Target band gap: a search through crystals that contain potassium

The question was which of 11 crystals that contain potassium came to a band gap of 1.7 eV, within 0.2 eV. Candidates were calculated one after the other with HSE06@PBE in GPAW. Structures used here came from an earlier relaxation with r2SCAN. The mean atomic mass of each candidate was already known:

\begin{tabular}{lr}
\hline
candidate & mean atomic mass (u) \\
\hline
KCl (rock salt) & 37.27 \\
KF (rock salt) & 29.05 \\
K2CaC2O6 (R-3m) & 21.66 \\
KLaSn2O6 (P4/mmm) & 51.14 \\
CsKGeH6O6 (R3) & 23.11 \\
KCaCO3F (P-6m2) & 22.60 \\
K3TaNb2O9 (Amm2) & 41.87 \\
K2TeI6 (Fm-3m) & 107.47 \\
K4CdAsP (R3m) & 53.53 \\
CsKCl2 (Cmcm) & 60.73 \\
KLaSn2O6 (I-42m) & 51.14 \\
\hline
\end{tabular}

For crystals that contain potassium, earlier results showed mean atomic mass and band gap moving in opposite directions: where the mean atomic mass was higher, the band gap was mostly smaller. The candidates were chosen accordingly.

A first calculation on KF gave a band gap of 8.4 eV.

Result too high. Moved to a higher mean atomic mass with K2TeI6 (107.47 u): 1.8 eV.

Its result lay within the tolerance, so this was the crystal looked for. The search ended after two runs.